Tuning the density of B3As2P (Imm2) by biaxial strain in the (100) plane

The aim was to find the biaxial strain in the (100) plane at which B3As2P (Imm2) has a density of 4.403 g/cm³, to within 0.010 g/cm³, using PET-MAD-S 1.6 calculations in UPET. Calculations are available only at 0, +0.8, +1.6 and +2.4 %, so the answer is limited to these settings.

Starting at +2.4 %, we obtain 4.367 g/cm³. So far the result is too low. Because stretching a crystal usually lowers its density, the search continued with +0.8 % and obtained 4.490 g/cm³.

A linear estimate from the last two runs points to about +1.93 %. We used +1.6 %, as near to this as possible, and found 4.428 g/cm³. Since the target of 4.403 g/cm³ lies between the results for +1.6 % and +2.4 %, which are neighbours among the available settings, and neither is within the tolerance, the search finds no suitable setting. The best is +1.6 % with 4.428 g/cm³. A straight line through both results meets the target near +1.93 %.